We sought the pressure at which the maximum zone-centre phonon frequency without LO shift of Sc (hcp) reaches 259.17 cm⁻¹ to within 2.00 cm⁻¹, using PBEsol calculations in VASP. Runs are available at 0, 2, 4 and 6 GPa and at no other settings.

At 2 GPa, the initial run gave a value of 248.14 cm⁻¹. The value is too low, and one point alone does not indicate the direction of the trend. A second run at 6 GPa gave 268.81 cm⁻¹. A straight line through the last two points reaches the target at about 4.1 GPa. The nearest available setting is 4 GPa, which gave 259.11 cm⁻¹. With this value inside the tolerance, the search was concluded.